## Choosing the shear strain between [001] and [010] for a target band gap in Ga3AlN4 (Cm)

The task is to find the shear strain between [001] and [010] at which the band gap of Ga3AlN4 (Cm) reaches 2.65 eV, within 0.01 eV. We answer this with LDA calculations in SIESTA 5.4.2. The available settings are 0, +1.5, +3 and +4.5 %. Nothing in between can be computed.

Starting at 0 %, we obtain 2.69 eV. The first run used the setting at one end of the range, and its result was already too high. That leaves only the settings on one side, so the next run uses +1.5 %, which gives 2.65 eV. That is close enough to 2.65 eV, and the search ends after two runs.